The mean nearest-neighbour distance of TiFe2BiO6 (R3) is to be brought to 1.980 Å (tolerance 0.001 Å) by varying the pressure. Each run uses PBE in VASP 6.6.1. Settings that can be run are limited to 0, 3, 6, 9 and 12 GPa.

Starting at 0 GPa, the result is 1.999 Å. So far the value is too high. The next run uses 3 GPa, chosen because pressure usually brings the atoms closer together. It gives 1.993 Å. The last two runs, joined by a straight line, put the target near 9.5 GPa. At 9 GPa, the nearest setting, the result is 1.980 Å. The target was 1.980 Å, and this result is within tolerance. Done.